Tuning the band gap of CdTe (zinc blende) by biaxial strain in the (001) plane

For CdTe (zinc blende) I look for the biaxial strain in the (001) plane that brings the band gap to 0.617 eV within 0.010 eV. The runs are PW91 calculations done in FLEUR. Before these calculations I relaxed the crystal structures with a different method, PBEsol. Only the settings 0, +1.2, +2.4 and +3.6 % are open to calculation.

I start at +3.6 % and obtain 0.463 eV.

I began at an extreme setting, and the value came out too low. That leaves the settings on a single side, and of these I take +1.2 % next. The result is 0.613 eV. This is within the tolerance, so I stop here.